Which of these 11 crystals that contain caesium has a band gap of 7.4 eV, within 0.3 eV? Each candidate is calculated in turn, with mBJ in VASP 6.6.1. The geometries come from an earlier relaxation with PBEsol.

The mean atomic mass is known for all of them. It is listed below.

```
candidate,mean atomic mass (u)
Cs2SnI6 (Fm-3m),127.3
Cs2SnPbI6 (P4/m),135.3
CsKF2 (P4/mmm),52.5
CsNaI2O8 (R-3m),44.8
CsCNO (Pnma),43.7
CsHSO4 (P2_1/c),32.9
CsRbAu2O4 (Amm2),84.5
CsLuSn2O6 (I-42m),64.1
CsF (rock salt),76.0
CsTlF2 (P4/mmm),93.8
CsRbF2 (P4/mmm),64.1
```

For crystals that contain caesium, a higher mean atomic mass mostly goes with a smaller band gap. We use this to pick the next candidate.

CsNaI2O8 is calculated first. It gives 5.0 eV.

The result is below the target. So the next pick is CsHSO4, with a lower mean atomic mass of 32.9 u. It gives 8.8 eV.

A straight line through the last two results puts the target at a mean atomic mass of about 37.3 u. Of the candidates left, CsCNO comes nearest, at 43.7 u. It gives 7.3 eV.

This is the crystal that was sought.